Screening films with (110) faces by ionisation energy

An ionisation energy of 4.98 eV, to within 0.10 eV, is wanted from among 13 films with (110) faces. The ionisation energy is worked out in VASP 6.6.1 with r2SCAN, one crystal at a time. Earlier calculations give the band gap of each candidate, as listed below.

```
candidate        crystal structure    film  band gap (eV)
SrCl2(110)                fluorite   7.3 Å          5.100
CdHgS2(110)                 Pmn2_1  14.6 Å          1.226
Cs2PtBr6(110)                Fm-3m   7.8 Å          1.889
NbN(110)                    I4_1md  17.5 Å          0.396
TiCoBi(110)           half-Heusler   6.3 Å          0.153
Ba2YNbO6(110)                Fm-3m   5.9 Å          2.752
CuPN2(110)                   I-42d   6.2 Å          1.713
Cs2NaInCl6(110)              Fm-3m  14.8 Å          3.498
InSb(110)              zinc blende   9.2 Å          0.986
CdZnS2(110)                  I-42d   7.9 Å          2.457
LiGe2N3(110)                Cmc2_1  14.3 Å          2.964
ZrTiO4(110)                   C2/m   3.7 Å          4.251
In2SbAs(110)                 I-42d  11.2 Å          0.903
```

Earlier results for films with (110) faces show that those with a larger band gap mostly have a higher ionisation energy. This guides the choice here, though the rule is drawn from films with (110) faces only.

The first candidate is LiGe2N3(110), with an ionisation energy of 5.90 eV.

That is too high, so next comes a crystal with a smaller band gap: CuPN2(110), at 1.713 eV. It gives 5.67 eV.

Too high. The next candidate should have a smaller band gap, so In2SbAs(110) (0.903 eV) is tried. It gives 4.91 eV.

This is the crystal in question, and the search ends.